To find the pressure giving In4BiSb3 (I4mm) a lattice parameter a of 6.7935 Å (tolerance 0.0010 Å), a series of r2SCAN calculations was run in the unnamed plane-wave code. Runs are limited to 0, 0.5, 1, 1.5 and 2 GPa.

The search starts at 0 GPa, with a result of 6.8039 Å. So far the value is too high. It is known that pressure usually shortens the lattice parameters. The next setting is therefore 1 GPa, which gives 6.7998 Å. A linear estimate from the last two points puts the target near 2.54 GPa. The run at 2 GPa, the closest available setting, gives 6.7844 Å. A straight line through the last two points meets the target at about 1.41 GPa, so the next run is at 1.5 GPa, the nearest available setting. It gives 6.7935 Å. This is within the tolerance, and the search ends.

The table below gives the complete sequence of runs.

\begin{tabular}{lr}
\hline
pressure (GPa) & a (Å) \\
\hline
0 & 6.8039 \\
1 & 6.7998 \\
2 & 6.7844 \\
1.5 & 6.7935 \\
\hline
\end{tabular}